This search looks for the share of Te replaced by Se at which the formation energy of InBi2SbTe6 (Cm) comes to -0.20 eV/atom, to within 0.01 eV/atom. PBE+D3(BJ) calculations, run in VASP. Only 0, 33.3, 50, 83.3 and 100 % are open for calculation.

Starting at 100 %: -0.39 eV/atom. Run one sat at the edge of the available settings and came out too low. With one side left to search, 83.3 % is next. Result: -0.35 eV/atom. The last two runs put the target at about 21 % on a straight line. The closest setting, 33.3 %, gives -0.25 eV/atom. A straight line through the last two runs reaches the target near 8 %. Nearest available setting 0 % gives -0.20 eV/atom. Close enough to the target of -0.20 eV/atom. Search finished.